The electron affinity of films that contain mercury: selection of a crystal with the wanted value

Among 11 films that contain mercury, one with an electron affinity of 3.816 eV within 0.030 eV is searched for. Each candidate is calculated in turn with PBE using GPAW. Prior to these calculations, the structures had been relaxed with PBEsol.

For each candidate, the band gap from previous calculations is shown in the table below.

```
candidate,crystal structure,film,band gap (eV)
HgZnTe2(11-20),R3m,6.7 Å,1.19
ZnCd3HgTe5(010),Cm,9.1 Å,1.39
CdHg2Se3(11-20),P3m1,8.7 Å,0.83
CdHgSeS(11-20),R3m,4.2 Å,1.71
MnHgTe2(11-20),R3m,4.5 Å,0.28
Hg2TeS(11-20),P3m1,6.6 Å,1.20
Hg3SeS2(100),I-4m2,4.2 Å,1.30
ZnHgSeS(11-20),P3m1,8.0 Å,1.37
HgSe(11-20),wurtzite,10.9 Å,0.59
MgHg2SeS2(11-20),P3m1,4.2 Å,2.47
HgTe(110),zinc blende,6.9 Å,0.81
```

In choosing among the candidates, use is made of the observation that, for films that contain mercury, a larger band gap mostly goes with a smaller electron affinity. First, Hg3SeS2(100) is calculated. Its electron affinity is 3.997 eV. The result is too high. CdHgSeS(11-20), whose band gap is larger at 1.71 eV, follows and gives 3.824 eV. The search among the crystals ends here, since this one fulfils the condition.